## Finding the strain along [111] under uniaxial stress that gives BaSrTi2O6 (Fm-3m) a chosen uniaxial stress

We want to find the strain along [111] under uniaxial stress at which BaSrTi2O6 (Fm-3m) has a uniaxial stress of 4.0 GPa, give or take 0.9 GPa. To get there we run PBEsol calculations in the unnamed plane-wave code. The list of possible settings is short: -3, -1.5, +1.5 and +3 %. Nothing outside that list can be run.

Starting at -3 %, we get -9.4 GPa.

The result is too low. It helps to recall that more stretching needs more tensile stress. Following that, we try +1.5 %, which gives 4.3 GPa.

This is close enough to 4.0 GPa, and we can stop after two runs.

If we interpolate between the runs, we would hit exactly 4.0 GPa at about +1.40 %.